Among 9 crystals of space group R3m that contain selenium, we look for a Fermi velocity of 4.07 ×10⁵ m/s, within 0.10 ×10⁵ m/s, and run r2SCAN in VASP 6.6.1 on one candidate at a time. We take the crystal structures as relaxed with PBEsol and do not relax them again. The following table lists the mean atomic mass, known beforehand for every candidate.

```json
[
  {"candidate": "CrAgTeSe", "mean atomic mass (u)": 91.61},
  {"candidate": "BeCdTeSe", "mean atomic mass (u)": 82.00},
  {"candidate": "MgCuSe2", "mean atomic mass (u)": 61.45},
  {"candidate": "CdCoSe2", "mean atomic mass (u)": 82.32},
  {"candidate": "CrCdSe2", "mean atomic mass (u)": 80.59},
  {"candidate": "GaCuSeO", "mean atomic mass (u)": 57.06},
  {"candidate": "CdHgTeSe", "mean atomic mass (u)": 129.89},
  {"candidate": "BiSe3", "mean atomic mass (u)": 111.47},
  {"candidate": "KTiSe2", "mean atomic mass (u)": 61.23}
]
```

Earlier work on crystals of space group R3m that contain selenium shows the Fermi velocity mostly rising together with the mean atomic mass, so candidates with a higher mean atomic mass are expected to have a higher Fermi velocity.

1. The first candidate is CdHgTeSe, and its Fermi velocity comes out as 5.06 ×10⁵ m/s.
2. Too high. The next candidate, CrAgTeSe, has a lower mean atomic mass (91.61 u) and yields 4.02 ×10⁵ m/s.

That matches the target of 4.07 ×10⁵ m/s, and the search stops after two runs.